We look for a crystal with a minimum direct gap of 0.71 eV within 0.10 eV among 11 films that contain strontium. Each candidate gets its own r2SCAN calculation in the unnamed plane-wave code.

For each candidate, the table gives the mean nearest-neighbour distance known from earlier calculations.

```
candidate         crystal structure                    film  mean nearest-neighbour distance (Å)
Sr2ZnAsP(100)                Cmc2_1                   6.3 Å                               2.6412
BaSr2MgO4(11-20)                  –  8 Å, Mg at the surface                               2.1864
Sr2Ca2BiSbO(100)               I4mm                   4.8 Å                               2.7043
Sr5TeSe4(100)                  I4/m                   9.9 Å                               3.0372
SrAlGaSe4(101)               P4/nbm                  12.0 Å                               2.4666
Sr2ZrTiO6(100)                 I4/m                   5.7 Å                               2.0114
SrCaZn4P4(010)                 C2/m                   6.0 Å                               2.4887
SrSO3(010)                   P2_1/m                  15.7 Å                               1.7377
SrO2(100)                      Cmcm                  10.3 Å                               1.8196
KSrCO3F(11-20)                P-6m2                   7.8 Å                               1.8243
SrZrTiPbO6(100)                 I-4                   5.7 Å                               1.9824
```

To choose candidates, we use a trend from earlier results: among films that contain strontium, a larger mean nearest-neighbour distance mostly comes with a smaller minimum direct gap.

First we compute SrO2(100) and find a minimum direct gap of 3.01 eV.

The result exceeds the target. Next comes SrCaZn4P4(010), whose mean nearest-neighbour distance is larger at 2.4887 Å, and it yields 1.21 eV.

A straight line through the last two results places the target at a mean nearest-neighbour distance of about 2.6746 Å. Among the remaining candidates, Sr2Ca2BiSbO(100) comes nearest, with 2.7043 Å, and gives 0.76 eV.

Sr2Ca2BiSbO(100) meets the target with 0.76 eV, after three runs.